We ask which of 8 crystals that contain antimony has a bulk modulus of 152.61 GPa, within 4.00 GPa, and calculate the bulk modulus one candidate at a time with PET-OMat-S in UPET. Earlier calculations give the volume per atom of each candidate, as the table lists.

```
candidate   structure  volume per atom (Å³)
In2Au2SnSb        R3m                  25.9
Sr2VSbO6        Fm-3m                  13.0
Al6SbAs5         P3m1                  24.6
GdYSb2           R-3m                  30.4
Nb3Sb           Pm-3n                  18.8
Ni2SbAs            Cm                  16.0
GaIn7Sb7As        R3m                  34.9
InAlSb2           R3m                  33.3
```

Earlier results for crystals that contain antimony show that those with a larger volume per atom mostly have a lower bulk modulus. This guides the choice of candidates.

Our first calculation, on GaIn7Sb7As, returns 38.81 GPa. Since the value lies below the target, we choose a smaller volume per atom and calculate Ni2SbAs (16.0 Å³), which gives 113.52 GPa. The value falls short, so we move to Sr2VSbO6, with a smaller volume per atom of 13.0 Å³. It returns 151.22 GPa. With this result the search finds its crystal and stops after three runs.